## A target shear modulus among crystals of space group Imm2 that contain arsenic

The task: find one of 10 crystals of space group Imm2 that contain arsenic whose shear modulus is 26 GPa, within 1 GPa. We calculate candidates one by one with PBEsol in GPAW 26.7.0.

The table below shows the formation energy for each candidate, taken from earlier calculations.

```
candidate,formation energy (eV/atom)
Al3AsP2,-0.53
Nb2AsP,-0.93
Ga5SbAs4,-0.26
In2BSbAs2,0.04
Al2GaSbAs2,-0.29
In5Sb2As3,-0.14
Al3SbAsP,-0.33
Al5SbAs4,-0.36
In5SbAs4,-0.17
In3SbAsP,-0.14
```

Earlier results for crystals of space group Imm2 that contain arsenic show that those with a higher formation energy mostly have a lower shear modulus. We use this to guide the choice.

Candidate one is Al3SbAsP. The calculation gives 37 GPa.

Above the target. Next comes Ga5SbAs4, with a higher formation energy of −0.26 eV/atom. It gives 39 GPa.

The result for Ga5SbAs4 moves away from the target. This goes against the rule of thumb. So the formation energy is not all that counts. The search goes on. We need a lower value, so we move to a higher formation energy. In5Sb2As3 has −0.14 eV/atom and gives 24 GPa.

Fit a straight line to the last two results. The target sits at a formation energy of about −0.16 eV/atom. In5SbAs4, with −0.17 eV/atom, is the best match left and yields 26 GPa.

So this crystal is the one we want. The search ends.